Calculations with PBE, performed in GPAW, are used to locate the biaxial strain in its plane at which AlGa5Se6 (single layer) has a maximum zone-centre phonon frequency without LO shift of 379.02 cm⁻¹, within 0.60 cm⁻¹. Calculations are available only at the following settings: -1.5, -0.75, 0, +0.75 and +1.5 %.

At 0 %, the starting point, the calculation returns 380.10 cm⁻¹. Too high, then, though one run cannot tell which way to adjust. A second run at −1.5 % produces 386.32 cm⁻¹. The last step went the wrong way, so the next run is at +0.75 %, on the other side. It gives 377.17 cm⁻¹. Between the neighbouring settings 0 % and +0.75 %, the results straddle 379.02 cm⁻¹, and neither is close enough to count as a success. Of the two, 0 % comes nearer, giving 380.10 cm⁻¹. A linear estimate places the target at roughly +0.28 %.